Out of 12 films that contain magnesium, we look for a crystal whose band gap comes to 0.401 eV, allowing 0.100 eV. Its band gap is computed candidate by candidate with PBEsol in VASP.

From earlier calculations, we know the mean nearest-neighbour distance of each candidate. The values are collected in the table below.

| candidate | crystal structure | film | mean nearest-neighbour distance (Å) |
|---|---|---|---|
| BaMgSi(100) | P4/nmm | 4.6 Å | 2.8273 |
| MgSnO2(010) | P2_1/m | 5.3 Å | 2.0135 |
| MgTe(110) | rock salt | 4.2 Å | 2.7236 |
| MgPb(001) | Pmma | 10.7 Å | 3.1494 |
| MgZn3S4(100) | Pmn2_1 | 5.7 Å | 2.2825 |
| Mg2ZnO3(001) | Immm | 9.0 Å | 2.0349 |
| MgTaNbO6(100) | P-42_1m | 9.5 Å | 1.9109 |
| Li3MgAl2Ga2(110) | – | 9 Å, Mg at the surface | 2.6779 |
| Ba4NaMg7(10-10) | – | 11 Å, Na at the surface | 3.3195 |
| Mg6SiGe2(001) | Immm | 6.7 Å | 2.7214 |
| Mg3Zn2CdTe6(10-10) | P31m | 20.1 Å | 2.6772 |
| Mg9Zn6Sn5(0001) | – | 13 Å, Zn at the surface | 2.9000 |

Earlier results for films that contain magnesium show that those with a larger mean nearest-neighbour distance mostly have a smaller band gap. This trend guides the choice of which candidate to try next. For the first candidate, Ba4NaMg7(10-10), the band gap is found to be 0.000 eV. Since the value lies below the target, we turn to a crystal with a smaller mean nearest-neighbour distance, namely MgPb(001) with 3.1494 Å, and obtain 0.000 eV. That result is too low, so a crystal with a smaller mean nearest-neighbour distance comes next: Mg9Zn6Sn5(0001), whose mean nearest-neighbour distance is 2.9000 Å. It gives 0.000 eV. The result falls short of the target. We therefore choose MgTe(110), with its smaller mean nearest-neighbour distance of 2.7236 Å, and the calculation gives 1.437 eV. A straight line through the last two results puts the target at a mean nearest-neighbour distance of about 2.8508 Å. Of the candidates left, BaMgSi(100) comes nearest, at 2.8273 Å, and it gives 0.378 eV. Because this result meets the target of 0.401 eV within the tolerance, this crystal is the one the search was after.